# Reaching a wanted mean nearest-neighbour distance in Zn5CdSe6 (P3m1): a scan of the share of Zn replaced by Mg

Using LDA in VASP, we search for the share of Zn replaced by Mg that gives Zn5CdSe6 (P3m1) a mean nearest-neighbour distance of 2.48 Å, within 0.01 Å. The choice is limited to 0, 20, 60, 80 and 100 %, because runs were possible only at these settings.

A first run at 100 % results in 2.55 Å. With the first run at the limit of the range and its value too high, only the settings on the far side were left to try. 80 % came next and gave 2.52 Å. A linear estimate from the last two runs puts the target at about 53 %, so the next run is at 60 %, the nearest setting available. It gives 2.49 Å. The result lies close enough to 2.48 Å to count as a match, and the search stopped here.